**Band gap across crystals that contain aluminium: locating a target value**

Among 12 crystals that contain aluminium, we seek one whose band gap is 0.657 eV within 0.100 eV, calculating candidates one by one with G0W0@PBE in VASP. Before these calculations, the geometries were relaxed with PBEsol. The mean atomic mass of each candidate is already known and listed below.

| candidate | structure | mean atomic mass (u) |
|---|---|---|
| Al2GaSb3 | Imm2 | 81.5 |
| ScAlN2 | R-3m | 25.0 |
| AlGaIn2Sb4 | I-42m | 101.7 |
| BaTaAlPbO6 | F-43m | 64.8 |
| Al3AsP2 | Cm | 36.3 |
| Al2GaSb2As | Imm2 | 73.7 |
| Al3As2P | I-4m2 | 43.6 |
| Al4C3 | R-3m | 20.6 |
| AlGaB2As4 | P-42m | 52.3 |
| La2AlGaO6 | P4/mmm | 47.1 |
| Al2InSb2As | I-4m2 | 81.2 |
| ScAl2InN4 | P3m1 | 33.7 |

Within crystals that contain aluminium, those with a higher mean atomic mass have mostly shown a smaller band gap in earlier results, and the selection follows this rule.

The search opens with Al2GaSb3, at 1.356 eV. The value is too high, which points to a higher mean atomic mass. The next candidate, AlGaIn2Sb4 at 101.7 u, gives 0.672 eV. This is the crystal that matches 0.657 eV, found after two runs.